Finding the strain along [100] under uniaxial stress that gives TaNbAsP (Imm2) the wanted transverse strain

Task: find the strain along [100] under uniaxial stress at which the transverse strain of TaNbAsP (Imm2) reaches 0.9 %, within 0.1 %. We answer this with PBEsol calculations in GPAW. Pick the setting from this list: -3, -1.5, +1.5 and +3 %. Other values cannot be run.

First we calculate at +1.5 %. This gives −0.5 %. With −3 % we get 1.0 %. We chose this setting because the last value was too low and a crystal that is stretched in one direction usually shrinks across it. We are close enough to 0.9 % now, so we stop. In total we made two runs. An interpolation between the runs puts exactly 0.9 % at about −2.70 %.